Adjusting pressure to reach a target density in MnSi (P2_13)

Calculations at the PBE level in the unnamed code are used here to find at which pressure the density of MnSi (P2_13) equals 6.05 g/cm³, within 0.01 g/cm³. The available settings are -1, 0, 0.9, 2.1, 4.5, 9, 15, 22.5 and 30 GPa, and runs at settings in between are not possible.

A first run at 15 GPa comes out at 6.38 g/cm³. At present the value is too high. Physics tells us that pressure raises the density, so 2.1 GPa comes next. Its result is 6.04 g/cm³. Being within the tolerance, this result concludes the search. Exactly 6.05 g/cm³ would correspond to about 2.479 GPa, interpolated between the runs.